Searching crystals of space group Immm for a target density

Among 10 crystals of space group Immm, the aim is to find a crystal with a density of 6.6 g/cm³, within 0.2 g/cm³. The calculations use SCAN in VASP and treat one candidate at a time.

For every candidate, the mean atomic mass is known in advance. The values are as follows.

\begin{tabular}{lr}
\hline
candidate & mean atomic mass (u) \\
\hline
LiGe & 40 \\
LiSi & 18 \\
Nb2PtSi2 & 87 \\
K2MgO2 & 27 \\
Nb2NiSi2 & 60 \\
Si3SnO8 & 28 \\
Nb3WO8 & 49 \\
SiGeSn2O8 & 39 \\
SiSn3O8 & 43 \\
LiC & 9 \\
\hline
\end{tabular}

Since earlier results for crystals of space group Immm show a higher mean atomic mass mostly going with a higher density, the mean atomic mass is used to guide the choice.

LiC is calculated first. Its density is 1.4 g/cm³. This is too low, so a crystal with a higher mean atomic mass is next: Nb3WO8, whose mean atomic mass is 49 u. It gives 6.9 g/cm³. According to a straight line through the last two results, a mean atomic mass of about 47 u should meet the target. The closest of the remaining crystals is SiSn3O8, with 43 u, which gives 6.5 g/cm³. This crystal is the one that was looked for, and the search ends after three runs.